For HfMo3N4 (P-3m1), we want the biaxial strain in the (0001) plane at which its density equals 10.528 g/cm³ within 0.050 g/cm³. Runs with r2SCAN in VASP settle this. The settings available for the runs were -4.5, -3, -1.5 and 0 %, and no others.

At −1.5 %, the first calculation gives 10.630 g/cm³.

The value so far is too high. Since stretching a crystal usually lowers its density, the next setting should lie on the side that corrects this, so we try 0 %, which gives 10.401 g/cm³.

The results for −1.5 % and 0 %, two neighbouring settings, bracket the target of 10.528 g/cm³, but each lies outside the tolerance. The nearest is the one for −1.5 %, which gives 10.630 g/cm³. A straight line between the two results crosses the target at about −0.8 %.